# Which value of the pressure brings MgGe2PbN4 (Cm) to the wanted volume per atom

I wanted to find the pressure at which MgGe2PbN4 (Cm) has a volume per atom of 13.29 Å³ (tolerance 0.05 Å³), so I ran VASP with PBE at several settings. Any run I do has to be at one of 0, 2, 4 and 8 GPa, as no other settings are possible.

I began with 0 GPa, which gave 14.37 Å³. The last result was too high, and since pressure lowers the volume per atom, 2 GPa was the sensible next setting. That run gave 14.06 Å³. A linear estimate from the two latest runs gives about 7.0 GPa. The nearest available setting is 8 GPa, and there the result was 13.29 Å³. Close enough to the target, so I stopped here.